Below, 16 crystals of three elements are examined one at a time until one has a band gap within 0.200 eV of 2.830 eV. Each band gap is calculated with PBE+D3 in VASP. The structures used here are not relaxed with the same method. They were relaxed earlier with PBEsol. Each candidate's mean atomic mass is known in advance and appears in the table below.

```json
[
  {"candidate": "ZnSiO3", "structure": "Cm", "mean atomic mass (u)": 28.29},
  {"candidate": "Ga2PN", "structure": "P-4m2", "mean atomic mass (u)": 46.11},
  {"candidate": "GePb2C", "structure": "P3m1", "mean atomic mass (u)": 124.76},
  {"candidate": "SiGe2Sn", "structure": "I-42d", "mean atomic mass (u)": 73.01},
  {"candidate": "GaInO3", "structure": "R-3", "mean atomic mass (u)": 46.51},
  {"candidate": "AlCuO2", "structure": "R-3m", "mean atomic mass (u)": 30.63},
  {"candidate": "SrClF", "structure": "P6_3/mmc", "mean atomic mass (u)": 47.36},
  {"candidate": "Zn3SnO4", "structure": "P3m1", "mean atomic mass (u)": 47.36},
  {"candidate": "Zn3CdO4", "structure": "P3m1", "mean atomic mass (u)": 46.57},
  {"candidate": "GeSn2C", "structure": "P3m1", "mean atomic mass (u)": 80.52},
  {"candidate": "Si3PbC4", "structure": "P-43m", "mean atomic mass (u)": 42.44},
  {"candidate": "SiSnC2", "structure": "P6_3mc", "mean atomic mass (u)": 42.70},
  {"candidate": "Al3Ga2P5", "structure": "C2", "mean atomic mass (u)": 37.53},
  {"candidate": "InCuAg2", "structure": "I-4m2", "mean atomic mass (u)": 98.53},
  {"candidate": "NaAlO2", "structure": "R-3m", "mean atomic mass (u)": 20.49},
  {"candidate": "SiGeO4", "structure": "I4_1md", "mean atomic mass (u)": 27.45}
]
```

In earlier results for crystals of three elements, the band gap was mostly smaller when the mean atomic mass was higher. The next candidate is chosen with this in mind.

1. First we calculate GeSn2C, which gives 0.000 eV.
2. Too low. Moving to a lower mean atomic mass, the search takes Al3Ga2P5, at 37.53 u, which returns 1.604 eV.
3. The value lies below the target. The next candidate, NaAlO2, has a lower mean atomic mass of 20.49 u and yields 5.024 eV.
4. A linear estimate from the last two results points to a mean atomic mass of about 31.42 u. The closest candidate left is AlCuO2, at 30.63 u. It gives 0.480 eV.
5. The last two results, joined by a straight line, suggest a mean atomic mass of about 25.39 u. Among those left, SiGeO4 (27.45 u) is closest. The result is 2.922 eV.

This crystal meets the target of 2.830 eV, and the search stops after five runs.